Among crystals that contain zinc: a crystal with a specified effective hole mass

This brief searches 13 crystals that contain zinc for an effective hole mass of 2.27 mₑ within 0.08 mₑ. Candidates are calculated one by one with r2SCAN+D3(BJ)-ATM in the unnamed code. Below is the minimum direct gap of each candidate, taken from earlier calculations.

| candidate | structure | minimum direct gap (eV) |
|---|---|---|
| Mg2Zn2CdS5 | Imm2 | 2.7 |
| Mg2Zn2CdSe5 | Imm2 | 2.0 |
| Zn3BeS4 | P-43m | 3.5 |
| Mg4Zn3O7 | C2/m | 3.7 |
| CaZnC2O6 | R-3 | 5.7 |
| Mg2Zn2CdTe5 | Imm2 | 2.0 |
| ZnAlPS | R3m | 2.6 |
| Zn4TeSe3 | P3m1 | 1.1 |
| ZnSn3O4 | Pmm2 | 2.0 |
| ZnAg2SnS4 | Pmn2_1 | 0.8 |
| Zn5Se2S3 | R3m | 2.1 |
| Zn2SiSnO6 | R3 | 2.9 |
| MgZnSe2 | Pmc2_1 | 2.6 |

In crystals that contain zinc, as earlier results show, a larger effective hole mass mostly accompanies a larger minimum direct gap. The search uses this as a guide.

1. Starting with Mg2Zn2CdS5, the calculated effective hole mass is 0.67 mₑ.
2. Too low, so the search moves to a larger minimum direct gap and takes CaZnC2O6, with 5.7 eV. The result is 2.26 mₑ.

Target met: CaZnC2O6 gives 2.26 mₑ, after two runs in all.